The question is which biaxial strain in the (010) plane brings the mean nearest-neighbour distance of Zr4Cu4HgGe (Cmmm) to 2.6321 Å, within 0.0004 Å. It is answered with SevenNet-0 in SevenNet. Values are available at -1, -0.5, 0, +0.5 and +1 %. Other settings have no entries.

Run 1 is at −0.5 %. The result is 2.6254 Å. The current value is too low. The next setting is +0.5 %, because stretching a crystal usually moves its atoms apart. The result is 2.6296 Å. A linear estimate from the last two runs gives about +1.10 %. We run at the nearest setting, +1 %, and get 2.6319 Å. The target is met at +1 %, with 2.6319 Å, after three runs.